### Finding the strain along [100] under uniaxial stress at which NbCrN2 (P4/mmm) reaches a target Fermi velocity

For NbCrN2 (P4/mmm), we look for the strain along [100] under uniaxial stress that gives a Fermi velocity of 5.91 ×10⁵ m/s within 0.02 ×10⁵ m/s. Each run is a calculation with PBEsol in VASP. Runs are available at -3, -1.5, 0, +1.5 and +3 % and at no other settings.

The first run, at +3 %, gives 5.70 ×10⁵ m/s.

An extreme setting was tried first. Its result falls short of the target, which leaves settings on one side only. Next: +1.5 %, with 5.82 ×10⁵ m/s.

A straight line through the last two runs reaches the target at about +0.4 %. The nearest available setting is 0 %, which gives 5.92 ×10⁵ m/s.

With this value the target of 5.91 ×10⁵ m/s is met within the tolerance, and the search is finished.